# Search over pressure for the mean nearest-neighbour distance of Si (Pm-3m)

Goal: find the pressure at which the mean nearest-neighbour distance of Si (Pm-3m) reaches 2.53 Å, within 0.01 Å. Calculations with PBE in VASP 6.6.1. The available settings are 0, 2.5, 5 and 10 GPa, and no others can be run.

The starting run, at 10 GPa, yields 2.46 Å.

Current result: too low. Because pressure usually brings the atoms closer together, 5 GPa is the setting to try next. The run gives 2.49 Å.

The last two runs put the target at about −1.7 GPa on a straight line. The closest setting, 0 GPa, gives 2.53 Å.

That meets the target of 2.53 Å within tolerance. Search closed after three runs.